We sought, among 9 crystals of space group R-3m, a crystal with an elastic constant C13 of 23 GPa, within 1 GPa. The elastic constant C13 was calculated for one candidate at a time with r2SCAN+D3(BJ) in VASP 6.6.1.

Each candidate's mean nearest-neighbour distance is already known from earlier calculations, and the values are tabulated as follows.

```
candidate  mean nearest-neighbour distance (Å)
SnS2                                     2.568
As3P                                     2.383
La2GeCl2                                 2.974
La2GeI2                                  3.167
SrTl2O2                                  2.547
Sb4Se3                                   2.853
As                                       2.515
SnTe2                                    2.966
SnSe2                                    2.712
```

For crystals of space group R-3m, earlier calculations indicate that the elastic constant C13 is mostly lower where the mean nearest-neighbour distance is larger. This relation informed the order in which candidates were examined.

Starting with SnSe2, the calculated elastic constant C13 is 11 GPa. This is too low, so a crystal with a smaller mean nearest-neighbour distance was chosen next: As3P, with a mean nearest-neighbour distance of 2.383 Å. It gives 34 GPa. A straight line through the last two results puts the target at a mean nearest-neighbour distance of about 2.540 Å. Of the remaining candidates, SrTl2O2 comes closest (2.547 Å), and it gives 21 GPa. The last two results, connected by a straight line, point to a mean nearest-neighbour distance of around 2.522 Å. Of those remaining, As lies nearest at 2.515 Å and yields 29 GPa. Although the rule guiding the search, combined with the results of four runs, indicates that the desired crystal should have a mean nearest-neighbour distance of between 2.515 Å and 2.547 Å, none of the candidates still to be tried lies in that range, and the search therefore ends here. The value closest to the target of 23 GPa was 21 GPa, for SrTl2O2.